## Finding the biaxial strain in the (0001) plane that gives GaAlAs2 (R3m) a set minimum direct gap

The task was to find the biaxial strain in the (0001) plane that brought the minimum direct gap of GaAlAs2 (R3m) to 0.422 eV, within 0.020 eV. Calculations were done with PBE+D3(BJ) in CP2K 2026.2. The search was limited to the settings for which runs were possible, namely -1, 0, +1 and +2 %.

The search began at 0 %, with a result of 0.840 eV. The value was above the target, and the direction was not yet known, so we tried +1 % next. This gave 0.647 eV. A straight line through the last two runs reached the target at about +2.2 %. The nearest available setting was +2 %, which gave 0.435 eV. This met the target of 0.422 eV within the tolerance after three runs in total.